**The minimum direct gap of crystals that contain selenium: a targeted search**

Which of 13 crystals that contain selenium has a minimum direct gap of 1.5 eV, within 0.1 eV? The candidates are calculated one by one with SCAN in GPAW. All values refer to crystal structures that had been relaxed with PBEsol in an earlier step.

The mean atomic mass of each candidate is already known and is listed below.

| candidate | structure | mean atomic mass (u) |
|---|---|---|
| ZrSe2 | P4_2/nmc | 83 |
| Ga2CuAgSe4 | I-4 | 78 |
| Pb2SeS | Pmn2_1 | 131 |
| Cd2TeSe | P-4m2 | 108 |
| ZnCd3Te2Se2 | Pm | 102 |
| Pb2TeSe | P-4m2 | 155 |
| Zn8Se3S5 | P3m1 | 58 |
| Cs2SeBr6 | Fm-3m | 92 |
| Cd2TeSe | Pmc2_1 | 108 |
| Cd2SeS | P3m1 | 84 |
| ZnSe | wurtzite | 72 |
| Ga3In5Se8 | C2 | 88 |
| Mg2SeS | R3m | 40 |

The choice is guided by earlier results for crystals that contain selenium, in which those with a higher mean atomic mass mostly have a smaller minimum direct gap.

1. The search begins with Cs2SeBr6, which gives 2.3 eV.
2. With the value too high, Pb2SeS is chosen next for its higher mean atomic mass of 131 u. Its result is 0.4 eV.
3. With the value too low, ZnCd3Te2Se2 is chosen next for its lower mean atomic mass of 102 u. Its result is 0.8 eV.

The search ends here without a match. Taken together with the guiding rule, the results so far place the mean atomic mass of the wanted crystal between 92 u and 102 u, yet none of the untried candidates falls in this interval. The closest result, obtained after three runs, was that of ZnCd3Te2Se2, at 0.8 eV.